# Finding the strain along [001] under uniaxial stress at which SrHfZn2 (P4/mmm) reaches a target uniaxial stress

This search varies the strain along [001] under uniaxial stress for SrHfZn2 (P4/mmm) until its uniaxial stress comes within 0.07 GPa of -0.53 GPa. Each run uses SevenNet-0 in SevenNet. Runs are possible only at -2, -1, +1 and +2 %.

Starting at +1 %, the calculation returns 0.37 GPa. Because more stretching needs more tensile stress, a value that is too high calls for a step toward -2 %. That run yields -0.74 GPa. The last two runs, joined by a straight line, point to about -1.4 %. The next run, at -1 %, the nearest available setting, gives -0.38 GPa. The target, -0.53 GPa, falls between two neighbouring settings, -2 % and -1 %. Neither result lies within the tolerance, so no setting fits. -1 % comes nearest with -0.38 GPa. By linear interpolation, the target corresponds to about -1.4 %.